Among 14 films that contain chlorine, we seek one with an ionisation energy of 5.9 eV within 0.1 eV. The ionisation energy is calculated for one candidate at a time with HSE06 in VASP 6.6.1. The crystal structures entering these calculations had been optimized with PBEsol. The following table gives the band gap of the candidates, taken from previous calculations.

```
candidate,crystal structure,film,band gap (eV)
SiGe2Cl(001),–,"10 Å, H-capped, Cl at the surface",1.5
CsCl(110),rock salt,9.7 Å,5.4
Cu5I2Cl3(110),–,"9 Å, I at the surface",2.0
Li3ICl2(100),I4/mmm,3.9 Å,4.4
KAuCl2(001),–,"12 Å, Au at the surface",2.1
CsAgCl2(001),–,"14 Å, Ag at the surface",3.6
LiCuBrCl(11-20),P3m1,7.8 Å,4.1
Cu2AgCl3(100),I-4m2,7.5 Å,2.3
Sr2Cl3F(010),–,"13 Å, F at the surface",6.3
Cu5Br2Cl3(110),–,"9 Å, Br at the surface",2.6
KNa2Cl3(010),Immm,11.8 Å,6.2
Li2BrCl(11-20),P3m1,4.0 Å,6.7
InCl(001),–,"9 Å, In at the surface",2.3
Cs2WI2Cl4(110),–,"7 Å, I at the surface",0.3
```

Among films that contain chlorine, previous calculations indicate that a larger band gap generally accompanies a higher ionisation energy, and the selection is made accordingly.

For the first candidate, KAuCl2(001), the calculation yields 7.5 eV. The value lies above the target. The next candidate, Cs2WI2Cl4(110), has a smaller band gap of 0.3 eV and gives 4.8 eV. From a straight line through the last two results, a band gap of about 1.0 eV is expected to meet the target. The remaining candidate nearest to this is SiGe2Cl(001), at 1.5 eV, giving 6.3 eV. The search thus closes without a result. Within the framework of the guiding rule, the results indicate that the wanted crystal should have a band gap from 0.3 eV to 1.5 eV, a range that contains none of the untried candidates. The closest result, obtained for SiGe2Cl(001), was 6.3 eV.